The aim was to find the biaxial strain in the (0001) plane at which the strain normal to the plane of Zr2HfNb2N5 (R3m) reached -0.83 %, within 0.20 %. Each run was an r2SCAN calculation in VASP 6.6.1. No runs were possible at settings other than -1.6, -0.8, +0.8 and +1.6 %.

The search began at -1.6 %, which gave 1.56 %.

The last value was too high. The next setting, +0.8 %, was taken from the side indicated by the fact that a crystal that is stretched in a plane usually gets thinner across it, and the run gave -0.77 %. Since this lay within the tolerance, the search was complete.